Matching a desired bulk modulus within a set of crystals that contain gallium

The question here is which of 10 crystals that contain gallium has a bulk modulus of 23.17 GPa, within 5.00 GPa. The bulk modulus is calculated one candidate at a time with PBE+D3(BJ) in CP2K 2026.2. The table below gives the volume per atom of the candidates, as obtained in earlier calculations.

```
candidate        structure  volume per atom (Å³)
GaIn2N3              I-4m2                14.416
Al2GaSb3              P3m1                29.273
Al3Ga3Sb3AsP2         P31m                24.878
GaN            zinc blende                11.673
GaInSbN               Pmm2                21.299
GaInSb2               P3m1                32.252
GaPO4                  I-4                14.615
Ga3AsP2               Imm2                21.199
GaIn2Sb2As            Imm2                30.980
GaInTe2                R3m                32.865
```

In earlier results for crystals that contain gallium, crystals with a larger volume per atom were mostly found to have a lower bulk modulus. This is taken into account when selecting the next candidate.

We start with GaIn2Sb2As, which gives 46.81 GPa.

Since the value is too high, the next candidate is GaInTe2, with a larger volume per atom of 32.865 Å³. Its result is 27.31 GPa.

This crystal is the one sought, and the search ends with two runs in total.